Candidates from a set of 9 crystals of space group I4_1md are calculated one at a time with LDA in SIESTA 5.4.2, until one shows a formation energy of −1.39 eV/atom within 0.08 eV/atom.

Earlier calculations provide the mean nearest-neighbour distance for every candidate, as the following table shows.

| candidate | mean nearest-neighbour distance (Å) |
|---|---|
| AlIrO4 | 1.872 |
| HfTiO4 | 1.949 |
| TiSiO4 | 1.780 |
| HfVO4 | 1.918 |
| NbS | 2.481 |
| NbBi | 2.853 |
| HfSiO4 | 1.797 |
| VSiO4 | 1.773 |
| IrRuO4 | 1.926 |

Among crystals of space group I4_1md, a larger mean nearest-neighbour distance mostly goes with a higher formation energy in earlier results. We use this trend to choose the next candidate.

We start with HfSiO4, whose formation energy comes out at −3.38 eV/atom. To bring the value up, we select NbS, whose mean nearest-neighbour distance of 2.481 Å is larger, and obtain −1.35 eV/atom. This crystal meets the requirement, and no further candidates need checking.